# Searching crystals of space group R-3m that contain carbon for a chosen transverse speed of sound

One by one, 11 crystals of space group R-3m that contain carbon can be calculated with PBEsol in VASP. The question is which of them has a transverse speed of sound of 3.964 km/s, within 0.100 km/s. The following table lists the volume per atom of the candidates, known from earlier calculations.

| candidate | volume per atom (Å³) |
|---|---|
| Ti2CO | 9.790 |
| Ti2GaC | 13.327 |
| V2GaC | 11.718 |
| K2SrC2O6 | 14.830 |
| TiCrC2 | 8.939 |
| HfTaC2 | 11.519 |
| Hf2GaC | 15.807 |
| CdCN2 | 13.109 |
| BaCaC2O6 | 13.870 |
| ZnCdC2N4 | 11.784 |
| TaNbC2 | 10.988 |

Among crystals of space group R-3m that contain carbon, a larger volume per atom has mostly gone with a lower transverse speed of sound in earlier results, and the search uses this to pick candidates. Calculated first, CdCN2 yields a transverse speed of sound of 2.241 km/s. The value falls short, which calls for a smaller volume per atom. Next comes Ti2CO, with 9.790 Å³, and it yields 5.277 km/s. If the last two results are joined by a straight line, the target falls at a volume per atom of roughly 11.225 Å³. Of the remaining crystals, TaNbC2 (10.988 Å³) is nearest, and it yields 4.483 km/s. The last two results, taken along a straight line, suggest a volume per atom of about 11.771 Å³. Among the remaining candidates, ZnCdC2N4 with 11.784 Å³ lies closest. Its result is 2.292 km/s. A straight line through the last two results puts the target at a volume per atom of about 11.177 Å³. Of the crystals left, HfTaC2 comes nearest, at 11.519 Å³, and gives 4.002 km/s. This is the crystal the search was looking for, found after five runs.